Finding the strain along [001] under uniaxial stress that gives SnO2 (rutile) the wanted minimum optical phonon frequency

This entry tracks the search for the strain along [001] under uniaxial stress that brings the minimum optical phonon frequency of SnO2 (rutile) to 47.8 cm⁻¹, within 2.0 cm⁻¹, using LDA calculations in SIESTA. We only have calculations at -3, -1.5, 0, +1.5 and +3 %, so those are the settings to choose from.

The search begins at +1.5 %, with a result of 65.0 cm⁻¹. The target is lower than that, but one point isn't enough to know which way to go. A run at 0 % gives 58.0 cm⁻¹. Drawing a straight line through the last two results puts the target near -2.2 %. The nearest setting we can use is -1.5 %, with a result of 51.1 cm⁻¹. Still short of the target, though moving the right way. Going on to -3 % gives 42.8 cm⁻¹. Between the neighbouring settings -3 % and -1.5 % the result passes the target of 47.8 cm⁻¹, but both miss it by more than the tolerance. So no setting fits. The closest one is -1.5 %, with 51.1 cm⁻¹, and a straight line between the two results crosses the target at about -2.1 %.